Using PBEsol in VASP, we search for the biaxial strain in the (100) plane at which the mean nearest-neighbour distance of Cu2SnPbTe4 (I-4) lies within 0.001 Å of 2.655 Å. Only the settings 0, +0.8, +1.6 and +2.4 % are open to calculation, so the search proceeds over this list alone.

At 0 %, the starting point, the result is 2.652 Å.

At this stage the value is too low. It is known that stretching a crystal usually moves its atoms apart, and so the setting +0.8 % should bring the value closer to the target. The run gives 2.655 Å.

The result lies within the tolerance, and the search for 2.655 Å is complete after two runs.